## Finding the share of Co replaced by Ni that gives Hf3Co2Si3 (Cmcm) the wanted volume per atom

For Hf3Co2Si3 (Cmcm), the volume per atom is to be brought to 14.84 Å³, within 0.01 Å³, by varying the share of Co replaced by Ni. Calculations with r2SCAN+rVV10 in the unnamed code supply the values. The accessible settings are limited to 0, 25, 50, 75 and 100 %.

Run one is made at 50 % and gives 14.90 Å³. Since the value is too high and one run cannot indicate the direction, 75 % is tried next and gives 14.92 Å³. As the previous step went in the wrong direction, the next run is made on the other side, at 25 %. It gives 14.87 Å³. Since the last change fell short of the target, the search goes further, to 0 %. It yields 14.84 Å³. The search ends here, after four runs. The result is within the tolerance.